**Dependence of the mean nearest-neighbour distance of CoNi2Cu2 (R3m) on pressure**

Calculations with PBEsol in VASP are used to find the pressure at which CoNi2Cu2 (R3m) attains a mean nearest-neighbour distance of 2.4125 Å, to within 0.0020 Å. Runs can be carried out at 0, 5, 10 and 15 GPa, and at no other setting.

The first run, at 0 GPa, gives 2.4464 Å. The value obtained so far is too high. Since pressure usually brings the atoms closer together, the next run uses 5 GPa, which gives 2.4292 Å. By a linear estimate through the last two points, the target lies at about 9.9 GPa. The next run therefore uses 10 GPa and gives 2.4138 Å. With the result inside the tolerance, the search is complete after three runs.